This record asks which of 8 films that contain zirconium has a surface energy of 1.282 J/m², to within 0.020 J/m². The surface energy is calculated for one candidate at a time with SevenNet-0+D3(BJ) in SevenNet 0.13.0. For each candidate, the mean nearest-neighbour distance is already known from earlier calculations and is given here.

| candidate | crystal structure | film | mean nearest-neighbour distance (Å) |
|---|---|---|---|
| ZrHfO4(010) | P2_1/m | 3.6 Å | 2.022 |
| ZrGeO4(010) | Cmmm | 6.8 Å | 1.920 |
| ZrTiO4(001) | P2/c | 7.6 Å | 1.943 |
| ZrSO(001) | P2_13 | 8.5 Å | 2.176 |
| ZrNF(110) | half-Heusler | 5.5 Å | 2.184 |
| Sr2ZrTiO6(100) | I4/m | 5.6 Å | 2.017 |
| MgZr2O5(001) | Cmcm | 5.2 Å | 1.957 |
| ZrO2(101) | P4_2/nmc | 11.8 Å | 2.095 |

For films that contain zirconium, earlier results link a larger mean nearest-neighbour distance to a higher surface energy in most cases, so candidates were chosen with this in mind. The first candidate is ZrHfO4(010), with a surface energy of 1.198 J/m². With the result too low, the next choice is ZrO2(101), which has a larger mean nearest-neighbour distance (2.095 Å). The calculation gives 1.295 J/m². The result lies within the tolerance, which makes this the crystal being looked for.